# The hunt for a set minimum direct gap among crystals of two elements

The search here runs through 15 crystals of two elements, looking for a minimum direct gap of 1.260 eV within 0.200 eV. Each candidate is calculated in turn with LDA, using FLEUR. Before these calculations, the crystal structures had been relaxed with HSE06.

Already on hand for all candidates is the mean atomic mass, given below.

```
candidate,mean atomic mass (u)
BeO (P4_2/mnm),12.51
SiC (P6_3mc),20.05
CdTe (wurtzite),120.00
HgTe (P3_221),164.09
SiSn (P6_3mc),73.40
Li2O (Pnma),9.96
SnS2 (Fd-3m),60.94
SiC (P3m1),20.05
GeO2 (rutile),34.88
CdSe (zinc blende),95.69
SnO2 (Fd-3m),50.24
SnS (Cmcm),75.38
In2O3 (R-3c),55.53
Nb2O5 (C2/m),37.97
HfO2 (P4_2/nmc),70.16
```

A useful pattern holds for crystals of two elements in earlier results: a higher mean atomic mass mostly comes with a smaller minimum direct gap.

The first candidate is GeO2, and its minimum direct gap comes out as 1.776 eV. Since the value is above the target, SnO2 follows, its mean atomic mass of 50.24 u being higher. It returns 1.910 eV. That result for SnO2 does not fit the rule of thumb, showing that more than mean atomic mass is at play. More candidates remain to be tried. Since the value is above the target, SnS2 follows, its mean atomic mass of 60.94 u being higher. It returns 1.147 eV. That matches the target of 1.260 eV, so this crystal is the one sought.